A target effective hole mass among crystals of four elements

This search covers 12 crystals of four elements. The target is an effective hole mass of 1.13 mₑ, within 0.04 mₑ. r2SCAN+D3(BJ) calculations in VASP are run for one candidate at a time.

Earlier calculations provide one minimum direct gap per candidate. The table lists these values.

| candidate | structure | minimum direct gap (eV) |
|---|---|---|
| Mg2Ga2Te2S3 | P-3m1 | 2.3 |
| BeCd5Se3S3 | P3m1 | 1.3 |
| ZrSnSe2S2 | P3m1 | 1.6 |
| GaIn3Se2S2 | Pm | 1.1 |
| Zr2HfSe3S3 | P3m1 | 1.5 |
| Bi3SbTe4S2 | Cm | 0.6 |
| BaCuSeF | P4/nmm | 1.7 |
| ZnCdBr2Cl2 | Cm | 4.0 |
| Ga2In6Te3Se5 | Pm | 0.6 |
| Mo4Te2SeS5 | Cm | 1.1 |
| TiSnSe2S2 | P3m1 | 0.5 |
| BaP2H4O4 | Ccce | 5.7 |

Earlier results for crystals of four elements show that those with a larger minimum direct gap mostly have a larger effective hole mass. This trend guides the choice of candidates. First, ZrSnSe2S2 is calculated. The result is 0.35 mₑ. The target is higher than this result. A candidate with a larger minimum direct gap is therefore chosen. ZnCdBr2Cl2, at 4.0 eV, gives 1.11 mₑ. This crystal fulfils the target of 1.13 mₑ. The search is complete.